The aim of this part is to find the strain along [110] under uniaxial stress at which the mean nearest-neighbour distance of LaOF (P4/nmm) reaches 2.4722 Å, to within 0.0007 Å, using PBE+D3 calculations in SIESTA. Only the settings -3.6, -2.4, -1.2 and 0 % were available for the runs.

I started with a run at 0 %, which gives 2.4777 Å.

Physics gives a clear hint here: stretching a crystal usually moves its atoms apart. With the value too high, the next setting to try was -1.2 %, and it produced 2.4725 Å.

As this falls within the allowed deviation from 2.4722 Å, the search stopped here, having taken two runs in total.